Looking through crystals that contain zinc for a given effective hole mass

The question is which of 10 crystals that contain zinc has an effective hole mass of 0.455 mₑ, within 0.010 mₑ. I calculated the effective hole mass for one candidate at a time, with AM05 in VASP.

The minimum direct gap of every candidate is already known from earlier calculations. I have listed them below.

| candidate | structure | minimum direct gap (eV) |
|---|---|---|
| ZnGa2S4 | I-4 | 2.424 |
| MgZnHgTe3 | Imm2 | 0.694 |
| ZnTe | P6_422 | 0.443 |
| Zn3Te2S | C222 | 1.104 |
| ZnTe | wurtzite | 1.282 |
| Zn3Te2Se | P3m1 | 0.643 |
| Zn4TeSe2S | Pm | 0.749 |
| Zn3CdTe2S2 | Cmm2 | 0.756 |
| ZnTe | zinc blende | 1.260 |
| ZnO | wurtzite | 0.796 |

Earlier results tell us something about crystals that contain zinc. When the minimum direct gap is larger, the effective hole mass is mostly larger too. I relied on that. The search began with Zn3CdTe2S2. That gives 0.233 mₑ. That is too low. So the next candidate has a larger minimum direct gap: ZnGa2S4, at 2.424 eV. It gives 0.460 mₑ. This is the one. The search among the crystals stops here.